At which biaxial strain in the (0001) plane does the mean nearest-neighbour distance of Sc2Al3In2N7 (R3m) come to 2.1598 Å, within 0.0010 Å? I answered this with CHGNet 0.3.0 calculations in the chgnet package. The available settings are -3, -2, -1 and 0 %. No runs are possible between or beyond these values.

The first run, at -1 %, gave 2.1531 Å. The value so far is too low. Since stretching a crystal usually moves its atoms apart, I moved to 0 %, which gave 2.1593 Å. Since this lies within the tolerance, no further runs were needed. The search took two runs in total.